The question here is at which share of Sn replaced by Pb the density of CsSnI3 (cubic perovskite) reaches 4.91 g/cm³, within 0.02 g/cm³. We answer it with PBEsol calculations in VASP. For this question the available settings are 0, 33.3, 66.7 and 100 %. Intermediate values cannot be run.

Our starting point is 66.7 %, which gives 4.80 g/cm³. The value is below the target. With only one point we cannot tell the direction, so we try 33.3 % next and get 4.68 g/cm³. From the last two runs, a linear estimate gives about 97 %. At 100 %, the nearest available setting, the result is 4.91 g/cm³. This is within the tolerance, so the search ends here.